Searching among crystals that contain tantalum for a target density of states near the Fermi level

Out of 16 crystals that contain tantalum, I looked for one with a density of states near the Fermi level of 0.38 states/eV per atom, within 0.02 states/eV per atom. Each candidate was calculated in turn using optB86b-vdW in VASP. The table below lists the mean nearest-neighbour distance of each candidate, taken from earlier calculations.

```
candidate    structure  mean nearest-neighbour distance (Å)
Hf2TaN            Cmmm                                 2.20
TiTaNbAl5       P4/mmm                                 2.80
Ta2W3C5          P-6m2                                 2.21
TaMoC2          P4/mmm                                 2.21
Ta2Cu3Ag          P3m1                                 2.69
Ta2Se5            Cmmm                                 2.51
TaWMoP3           P3m1                                 2.47
TiTa2N3           Amm2                                 2.20
Ta5NbC3           P31m                                 2.19
TaWMoN3           P3m1                                 2.19
TaW3        Cu3Au type                                 2.87
Ta2S5             Cmmm                                 2.38
TaWMoAs3          P3m1                                 2.57
ZrTi2TaSi4        Pmmm                                 2.62
Ta4Al3Ru         Im-3m                                 2.76
TaVC              P3m1                                 2.09
```

Among crystals that contain tantalum, previous results show that the density of states near the Fermi level is mostly higher where the mean nearest-neighbour distance is larger, so the choice was guided by the mean nearest-neighbour distance. I began with TaWMoN3, which gives 0.46 states/eV per atom. Since the result is too high, I moved to TaVC, whose mean nearest-neighbour distance is smaller at 2.09 Å, and this gives 0.39 states/eV per atom. The result is within the tolerance of the target, which means this is the crystal being looked for. The search took two runs.